At which biaxial strain in the (001) plane does the volume per atom of Cu3AsS4 (Pmn2_1) reach 18.48 Å³, within 0.02 Å³? This section answers the question with PBE+D3(BJ) calculations in CP2K. Calculations are available at 0, +0.5, +1 and +1.5 % and at no other settings.

At +1 %, the first run gives a value of 18.35 Å³.

We know that stretching a crystal usually gives it more volume. With the current value too low, this points to +1.5 % as the next setting, which gives 18.48 Å³.

Since this is close enough to 18.48 Å³, the search is complete.